Lattice parameter c of CdSe (wurtzite) as a function of share of Se replaced by I

The task for CdSe (wurtzite) is to find the share of Se replaced by I that brings its lattice parameter c to 7.16 Å, within 0.03 Å, using PBE calculations in GPAW 26.7.0. Of all possible settings, only 0, 5.56, 12.5 and 25 % can be used in a run.

Run 1, at 12.5 %, comes out at 7.30 Å. The value lies above the target. Since one run cannot tell which direction helps, a second is made at 0 %, with 7.14 Å. This meets the tolerance. Search finished.